Problem: which of 9 crystals that contain bromine has an effective hole mass of 0.34 mₑ, within 0.03 mₑ? I calculate the effective hole mass with r2SCAN in VASP, one candidate at a time.

Earlier calculations give the band gap of each candidate, as listed below.

```
candidate,structure,band gap (eV)
Rb2AgSbBr6,Fm-3m,1.07
Bi2Se2IBr,Pmn2_1,1.81
KBr,CsCl type,4.77
TiSnBr6,Fm-3m,1.50
Cs2AgBiBr6,Fm-3m,1.65
InBr,Cmcm,1.27
InSb2BrO4,P4/mmm,1.27
NaBBr4,Cmcm,4.86
SnBrCl,Cmmm,1.87
```

Among crystals that contain bromine, a larger band gap has mostly gone with a larger effective hole mass in earlier results, and this guides my choice. First I calculate KBr: 1.12 mₑ. The value is too high, so the next candidate is SnBrCl, with a smaller band gap of 1.87 eV. It yields 0.67 mₑ. Too high. I move to a smaller band gap and choose Rb2AgSbBr6 (1.07 eV), which gives 0.34 mₑ. This crystal meets the requirement, and the search ends.